Using PBE+U in VASP, the volume per atom is calculated for candidates from 9 crystals of three elements in turn until one lies within 0.3 Å³ of 11.8 Å³.

For each candidate, the mean atomic mass is available in advance:

```
candidate  structure  mean atomic mass (u)
ZnCo2O4       spinel                  35.3
EuTi4O9         Pmmn                  34.8
Gd3Ag4Si6     I4/mmm                  82.4
Eu2PdSi3      P6/mmm                  82.4
V3CoO7           R-3                  29.4
Fe3BiF12       Im-3m                  37.8
Mn3PbO7       P2_1/m                  44.0
Gd3Mg2Ni6      Im-3m                  79.3
Cs2Ni6O7        Pnnm                  48.7
```

For crystals of three elements, earlier results link a higher mean atomic mass with a larger volume per atom in most cases. Candidates are picked on that basis. Gd3Mg2Ni6 is calculated first and gives 17.2 Å³. Above target. Next is Cs2Ni6O7, chosen for its lower mean atomic mass (48.7 u), with the result 13.8 Å³. Joining the two most recent results by a straight line indicates a mean atomic mass of about 30.7 u. Among those left, V3CoO7 (29.4 u) lies nearest and gives 11.9 Å³. This is within the tolerance. The search ends after three runs with this crystal.